# Tuning the volume per atom of Ti3GeC2 (P6_3/mmc) by biaxial strain in the (0001) plane

Target: a volume per atom of 12.23 Å³ for Ti3GeC2 (P6_3/mmc), within 0.03 Å³. The setting varied is biaxial strain in the (0001) plane, and the volume per atom is calculated with MACE-MPA-0 using MACE. Only the following settings can be checked: -1.5, -0.75, 0, +0.75 and +1.5 %.

First, at 0 %: 12.34 Å³.

At this stage the value is too high. Given that stretching a crystal usually gives it more volume, -0.75 % is the setting to try. It returns 12.21 Å³. The result meets the target (12.23 Å³) within tolerance. Search complete.